We determine the pressure at which the lattice parameter a of AlGa2InSb4 (Cm) reaches 14.21 Å to within 0.02 Å, using LDA calculations in SIESTA. Runs are available exclusively at 0, 1.5, 3, 4.5 and 6 GPa, and no intermediate settings were examined.

Starting at 0 GPa, we obtain 14.54 Å. The result to date is too high. It is established that pressure usually shortens the lattice parameters, so the search continues with 3 GPa, for which a value of 14.30 Å is obtained.

From a linear estimate through the last two points, the target should lie at roughly 4.1 GPa. At 4.5 GPa, the closest available setting, we obtain 14.20 Å. The result agrees with 14.21 Å to within the tolerance, so the search ends here, after three runs in total.